For Hg5Te4Se (Cm), the biaxial strain in the (001) plane is sought at which the volume per atom comes to 33.868 Å³ (within 0.020 Å³). The runs use PET-OMat-S+D3(BJ) in UPET. Only the settings -0.5, 0, +0.5 and +1 % are available for runs.

A first run at 0 % yields 33.993 Å³. -0.5 % is chosen next, because the value is too high and stretching a crystal usually gives it more volume. It gives 33.872 Å³. The result is close enough to 33.868 Å³, and the search is complete after two runs.